Among 10 crystals that contain zinc, one is sought whose formation energy equals -1.166 eV/atom to within 0.050 eV/atom. Candidates are calculated in turn with BLYP+D3, using SIESTA.

Listed below is the volume per atom of each candidate, as found in earlier calculations.

| candidate | structure | volume per atom (Å³) |
|---|---|---|
| Mg3ZnS2O2 | Cmmm | 14.353 |
| Zn6Cd2TeSeS6 | Pm | 23.012 |
| ZnSe | wurtzite | 23.356 |
| ZnCdO2 | Cmmm | 15.193 |
| Mg2Zn3Cd2O7 | R3m | 13.803 |
| Mg3ZnO4 | Cmmm | 9.619 |
| ZnCdCl4 | C2/m | 23.082 |
| ZnCd2Te3 | Cm | 33.770 |
| Zn2PBr | R3m | 24.061 |
| Mg3ZnS4 | Cmmm | 17.983 |

The choice follows a trend seen in earlier results for crystals that contain zinc, in which a larger volume per atom mostly goes with a higher formation energy. The first candidate is Mg3ZnO4, for which the formation energy comes out as -2.744 eV/atom. Being too low, this result points to a crystal with a larger volume per atom. The choice falls on Zn2PBr (24.061 Å³), which yields -0.533 eV/atom. Drawing a straight line through the last two points, one expects the target at a volume per atom of roughly 19.926 Å³. Mg3ZnS4, with 17.983 Å³, lies nearest to this and yields -1.530 eV/atom. According to a linear estimate, a volume per atom of approximately 20.202 Å³ should meet the target. The nearest of the remaining crystals is Zn6Cd2TeSeS6, whose volume per atom is 23.012 Å³, and the calculation gives -0.848 eV/atom. The search ends without a match. From the results so far and the rule that guided the search, the wanted crystal should have a volume per atom between 17.983 Å³ and 23.012 Å³. None of the untried candidates falls in that range. The closest result was that of Zn6Cd2TeSeS6, at -0.848 eV/atom.